Which of 8 crystals that contain selenium has an effective hole mass of 0.150 mₑ (tolerance 0.005 mₑ)? Candidates are evaluated sequentially with PBEsol+D3 in GPAW. Structural relaxation was performed with r2SCAN before the property calculations. The band gap of the candidates, known from previous calculations, is listed below.

| candidate | band gap (eV) |
|---|---|
| MgZn3Te2Se2 (P3m1) | 0.40 |
| AlAgSeS (I2_12_12_1) | 1.43 |
| Al2GaCd3As3Se3 (Cm) | 0.73 |
| Cd6TeSe4S (Cm) | 0.32 |
| Cd3Se2S (Cmc2_1) | 0.58 |
| BeCd4Te3Se2 (Cm) | 0.54 |
| ZnCdSeS (P3m1) | 0.67 |
| MgZnCdTeSe2 (Cmc2_1) | 1.01 |

The selection is guided by earlier results for crystals that contain selenium: in these, band gap and effective hole mass mostly increase together. For MgZnCdTeSe2, the first candidate, the calculated effective hole mass is 0.279 mₑ. Since the result is too high, the next candidate has a smaller band gap. Al2GaCd3As3Se3, with 0.73 eV, gives 0.147 mₑ. The crystal therefore matches the target of 0.150 mₑ within tolerance, after two runs.